The search looks among 11 crystals that contain nickel for one with a net spin moment per atom of 0.98 μB, within 0.03 μB. Each candidate is calculated in turn with LDA in PySCF 2.15.1. The calculations used structures relaxed beforehand with PBEsol.

For each candidate, the density of states near the Fermi level was calculated earlier. These values appear below.

| candidate | structure | DOS within 0.2 eV of the Fermi level (states/eV per atom) |
|---|---|---|
| Fe2NiPt | Pmmm | 0.641 |
| Ni3Pt | Cu3Au type | 1.612 |
| Fe3NiN | Pm-3m | 0.987 |
| FeNi3 | Cu3Au type | 0.699 |
| FeNi | CsCl type | 1.582 |
| Mn3NiN | Pm-3m | 0.910 |
| MnCoNiPt | Pmmm | 1.267 |
| ErNiBi | half-Heusler | 5.771 |
| CoNi3 | Cu3Au type | 1.505 |
| FeNi | P4/mmm | 0.614 |
| FeNiPt | P3m1 | 0.844 |

For crystals that contain nickel, earlier results link a higher density of states near the Fermi level with a smaller net spin moment per atom in most cases. The choice of the next candidate followed this rule. The first candidate is FeNi3. Its net spin moment per atom is 1.19 μB. The result is above the target. So the next candidate has a higher density of states near the Fermi level: FeNi (CsCl type), at 1.582 states/eV per atom. It gives 1.74 μB. The value for FeNi (CsCl type) moved away from the target, against expectation. The density of states near the Fermi level is therefore not the whole story. The search goes on. Since the value is too high, the next candidate should have a higher density of states near the Fermi level. ErNiBi (5.771 states/eV per atom) is chosen and gives 0.96 μB. This crystal is the one sought. The search needed three runs in total.